Target: a Young's modulus of 262 GPa (within 6 GPa) among 13 crystals of space group P6/mmm. Candidates are calculated one at a time with SevenNet-0 using SevenNet 0.13.0.

For each candidate, the mean nearest-neighbour distance is known from earlier calculations:

| candidate | mean nearest-neighbour distance (Å) |
|---|---|
| CaLi5 | 2.9809 |
| CdFe | 2.6812 |
| RbSrAu10 | 2.9354 |
| MgB2 | 2.0178 |
| ScTi6Sn6 | 2.8995 |
| SrScCu10 | 2.5614 |
| TaCo6Ge6 | 2.4550 |
| NbFe6Sn6 | 2.7110 |
| LaH2F | 2.3772 |
| CaPt6B2 | 2.2597 |
| YbPd5 | 2.7433 |
| TaB2 | 2.0107 |
| SrGdCu10 | 2.5875 |

The candidates are crystals of space group P6/mmm. Earlier results for crystals of space group P6/mmm indicate that a larger mean nearest-neighbour distance mostly comes with a lower Young's modulus, and this guides which candidate is tried.

1. The first candidate is MgB2, with a Young's modulus of 185 GPa.
2. The next candidate, TaB2, has a smaller mean nearest-neighbour distance of 2.0107 Å and gives 262 GPa.

The search stops here, since this crystal meets the target. Total: two runs.